Calculations with PET-OMAD-S in UPET determine at which share of Zn replaced by Cd the entropy at 298 K of ZnS (zinc blende) reaches 36.50 J/(K·mol of atoms) within 0.40 J/(K·mol of atoms). Computations were restricted to 0, 25, 50, 75 and 100 %.

We start at 0 %, which gives 29.40 J/(K·mol of atoms). With the first run at an end of the range and its value too low, the remaining candidates all lie on one side. 50 % comes next and yields 32.78 J/(K·mol of atoms). The result moved toward the target without reaching it, so we continue to 75 %, which gives 34.46 J/(K·mol of atoms). Since the last step fell short, the run at 100 %, further in the same direction, follows and gives 36.45 J/(K·mol of atoms). This is within tolerance of the target, and the search ends.